### Volume per atom across crystals of two elements

I used SevenNet-l3i5 in SevenNet to find which of 11 crystals of two elements reaches a volume per atom of 10.6 Å³. The tolerance was 0.7 Å³, and each run covered one candidate. Below is the mean atomic mass of each candidate, known before the search.

| candidate | mean atomic mass (u) |
|---|---|
| FeSb (Cmcm) | 88.8 |
| MgS (rock salt) | 28.2 |
| CaPd2 (cubic Laves) | 84.3 |
| Al2Cu (P4/mmm) | 39.2 |
| CsBi2 (cubic Laves) | 183.6 |
| AlP (zinc blende) | 29.0 |
| SiC (Cmc2_1) | 20.0 |
| Si3Sn5 (P3m1) | 84.7 |
| Al2Cu (antifluorite) | 39.2 |
| CdO (rock salt) | 64.2 |
| PbBi (P4/mmm) | 208.1 |

Earlier results for crystals of two elements show that those with a higher mean atomic mass mostly have a larger volume per atom. I used that to choose among the candidates. The search began with AlP. That gives 20.8 Å³. That is too high. So the next candidate has a lower mean atomic mass: SiC, at 20.0 u. It gives 10.9 Å³. That matches the target of 10.6 Å³. The search ends with this crystal, after two runs.